# Identification of a crystal with the required ionisation energy among films that contain aluminium

From 13 films that contain aluminium, a crystal with an ionisation energy of 5.85 eV, within 0.06 eV, is to be found. Candidates are calculated singly with PBEsol+D3(BJ) in GPAW. Structures relaxed beforehand with PBE were used.

Earlier calculations give the following values of band gap for the candidates.

```
candidate         crystal structure    film  band gap (eV)
Li2AlGaO4(010)                 C2/m   7.2 Å           2.55
CaAl2Ge2(11-20)               P-3m1   4.2 Å           0.80
AlGa2As3(100)                  Imm2   4.1 Å           1.75
Al5GaAs4P2(010)                  Cm  18.0 Å           0.92
Al3Ga2As3P2(100)               Imm2   8.0 Å           1.17
AlBAs2(11-20)                   R3m  13.0 Å           0.21
GaAlN2(11-20)                  P3m1   4.8 Å           1.55
Al2CO(010)                     Ima2   7.8 Å           0.48
AlH3(11-20)                    R-3c   4.5 Å           2.84
Al2BN3(100)                  Cmc2_1  13.4 Å           2.99
AlInAs2(11-20)                  R3m   8.4 Å           1.20
Al2Ga3As3P2(100)               Imm2   4.0 Å           1.86
Al2InAs3(010)                  Imm2   6.2 Å           0.19
```

Earlier results for films that contain aluminium show that those with a larger band gap mostly have a higher ionisation energy. This is used to guide the choice of candidates.

AlH3(11-20) is calculated first, giving 6.29 eV. Since the value is too high, Al2Ga3As3P2(100) is calculated next for its smaller band gap of 1.86 eV. The result is 5.59 eV. From a straight line through the two latest results, a band gap of about 2.22 eV is expected. Of the remaining crystals, Li2AlGaO4(010) (2.55 eV) is nearest, giving 5.86 eV. With three runs made in total, this crystal is identified as the one sought.